## Finding a target Debye temperature among crystals of space group P4/mmm that contain platinum

Search among 12 crystals of space group P4/mmm that contain platinum for a Debye temperature of 188 K, within 8 K. Each Debye temperature is calculated separately, with SevenNet-l3i5 in SevenNet 0.13.0.

Known beforehand: the mean atomic mass of every candidate.

```
candidate	mean atomic mass (u)
Ni5Pd2Pt	87.7
Pt2SeS	125.3
Fe7Pd6Pt	87.5
Fe2Ni5Pt	75.0
AuPt	196.0
Co2NiPt	92.9
Mn2Ni5Pt	74.8
MnPt	125.0
Fe3Pt2	111.5
Mn2CoPt	91.0
CoNi6Pt	75.8
HfCoPt6	176.0
```

Among crystals of space group P4/mmm that contain platinum, earlier results link the two properties. When the mean atomic mass is higher, the Debye temperature is mostly lower. The choice follows this. The search begins with HfCoPt6, whose Debye temperature is 273 K. The result is above the target. So the next pick is AuPt, with a higher mean atomic mass of 196.0 u. It gives 188 K. That is close enough to 188 K. This crystal is the answer.